At which biaxial strain in the (100) plane does the mean nearest-neighbour distance of Cd3Te2S (I-4m2) reach 2.682 Å, within 0.001 Å? PET-OMAD-S calculations in UPET answer this. Calculations are available only at the following settings: -1, 0, +1 and +2 %.

Starting at +1 %, the value comes out as 2.691 Å.

The value so far is too high. Since stretching a crystal usually moves its atoms apart, the next run uses −1 %, which gives 2.672 Å.

The last two runs, joined by a straight line, meet the target at about +0.1 %. The run at 0 %, the nearest available, gives 2.682 Å.

This is within the tolerance, which ends the search after three runs.

All runs, in the order performed, are collected in the table below.

```json
[
  {"strain (%)": 1, "mean nearest-neighbour distance (Å)": 2.691},
  {"strain (%)": -1, "mean nearest-neighbour distance (Å)": 2.672},
  {"strain (%)": 0, "mean nearest-neighbour distance (Å)": 2.682}
]
```